This part looks for a crystal among 16 crystals of space group R3m whose Young's modulus is 348.7 GPa, with a tolerance of 10.0 GPa. Candidates are calculated one after the other with PET-OMat-S, using UPET.

The table below lists the mean nearest-neighbour distance of each candidate, taken from earlier calculations.

```
candidate,mean nearest-neighbour distance (Å)
GdYPt2Sn2,2.88
CoNiMoSi3,2.34
LaCrFeO4,2.06
InBAsP,2.16
FeCo2Pd2,2.54
Mn2FeCuSb2,2.54
Si4SnC5,1.91
CoIr2Ru2,2.63
TiSn3Te4S4,2.64
Mg2Zn5CdS8,2.38
GePbTeS,2.85
MgIn3Pt2,2.76
Mn2NiAuPb2,2.62
Ge2SnN4,2.00
ZrHf2N2,2.28
Si4Ge7Sn3,2.48
```

Among crystals of space group R3m, the Young's modulus has mostly been found to decrease as the mean nearest-neighbour distance becomes larger in earlier results, so this helped decide which candidate to try next. For the first candidate, InBAsP, the calculated Young's modulus is 105.6 GPa. This is too low, so the next candidate has a smaller mean nearest-neighbour distance: Si4SnC5, with 1.91 Å. It gives 355.0 GPa. This result is close enough to the target of 348.7 GPa, so the search ends with this crystal after two runs.